I ask at which biaxial strain in the (100) plane the volume per atom of Ti2NbWO8 (Pm) reaches 11.14 Å³, within 0.01 Å³, and answer this with PBEsol calculations in VASP 6.6.1. The settings available to me were 0, +1.2, +2.4 and +3.6 %, and I have no results in between.

I begin at +1.2 %, where I find 10.98 Å³. At this point my result was too low. It is known that stretching a crystal usually gives it more volume, so the next setting I chose was +2.4 %, and it yielded 11.06 Å³.

From a linear estimate based on the last two runs, I expect the target near +3.6 %. I run the closest available setting, +3.6 %, and obtain 11.14 Å³. With 11.14 Å³ at +3.6 %, the target of 11.14 Å³ is reached after three runs.

The following table collects these runs in the order I made them.

| strain (%) | volume per atom (Å³) |
|---|---|
| 1.2 | 10.98 |
| 2.4 | 11.06 |
| 3.6 | 11.14 |